A series of PBEsol calculations in Quantum ESPRESSO 7.5 was undertaken to establish the biaxial strain in the (10-10) plane at which the density of ScAlN2 (R-3m) lies within 0.006 g/cm³ of 4.247 g/cm³. Calculations can be carried out only at the following settings: -1, -0.5, 0, +0.5 and +1 %.

The initial run was made at 0 % and produced 4.261 g/cm³. The value obtained so far is too high. Since stretching a crystal usually lowers its density, the next run was made at +0.5 %, which gives 4.229 g/cm³. Although the target of 4.247 g/cm³ lies between the results of the neighbouring settings 0 % and +0.5 %, neither result is within the tolerance, and the search concludes here. The closest is 0 %, with 4.261 g/cm³. A linear estimate between the two results puts the target near +0.22 %.